To find, among 9 crystals that contain silicon, the one with a band gap of 5.29 eV, within 0.10 eV, I calculated the candidates one by one using HSE03 in VASP. The geometries come from an earlier relaxation with PBEsol, not from these calculations.

The mean atomic mass, which did not need calculating, is given for each candidate in the table below.

```json
[
  {"candidate": "Si4GeSn", "structure": "Imm2", "mean atomic mass (u)": 51},
  {"candidate": "CoIrSi2", "structure": "P2_1", "mean atomic mass (u)": 77},
  {"candidate": "SiGe", "structure": "Imm2", "mean atomic mass (u)": 50},
  {"candidate": "Si3N4", "structure": "I-43d", "mean atomic mass (u)": 20},
  {"candidate": "Zr3Si3N8", "structure": "P-6", "mean atomic mass (u)": 34},
  {"candidate": "Si2GeSb4", "structure": "P2_1/m", "mean atomic mass (u)": 88},
  {"candidate": "Si3Ge4Sn", "structure": "P-43m", "mean atomic mass (u)": 62},
  {"candidate": "SiGe3", "structure": "P-4m2", "mean atomic mass (u)": 61},
  {"candidate": "HfPdSi", "structure": "half-Heusler", "mean atomic mass (u)": 104}
]
```

For crystals that contain silicon, earlier results show the mean atomic mass and band gap mostly move in opposite directions: where the mean atomic mass is higher, the band gap is mostly smaller. That guided the choice.

1. The search began with SiGe, at 0.77 eV.
2. To bring the value up, the next candidate needed a lower mean atomic mass, so I took Si3N4 (20 u), which gave 5.26 eV.

This is therefore the crystal the search was meant to find, reached after two runs.